Using UPET 0.3.1 with PET-OMAD-S, we search for the share of Li replaced by Cu that brings the Young's modulus of Li (fcc) to 21.8 GPa within 3.0 GPa. No setting other than 0, 25, 50, 75 and 100 % can be sampled.

Starting from 25 %, the calculation gives 31.1 GPa. Too high, but a single point leaves the direction open, so a second run follows at 0 %. It yields 16.6 GPa. Neither 0 % nor 25 %, which are neighbours in the set of available settings, reaches the target of 21.8 GPa within the tolerance, although their results lie on opposite sides of it. 0 % gives the closest value, 16.6 GPa. A linear estimate places the target at roughly 9 %.